## Mean nearest-neighbour distance of NiCuRu (Imm2) as a function of strain along [010] under uniaxial stress

The aim was to find the strain along [010] under uniaxial stress at which the mean nearest-neighbour distance of NiCuRu (Imm2) reached 2.5514 Å, within 0.0010 Å. This was answered with optB88-vdW calculations in CP2K. The set of settings was fixed in advance at 0, +0.8, +1.6 and +2.4 %, so runs could be made at these values only.

The run at 0 % came first and gave 2.5714 Å. With the first run already at the end of the available settings and its result too high, only one side was left to search. The run at +1.6 % followed and gave 2.5583 Å. A straight line through the last two runs reached the target at about +2.44 %. The nearest setting available, +2.4 %, gave 2.5518 Å. This was within the tolerance, and the search ended after three runs.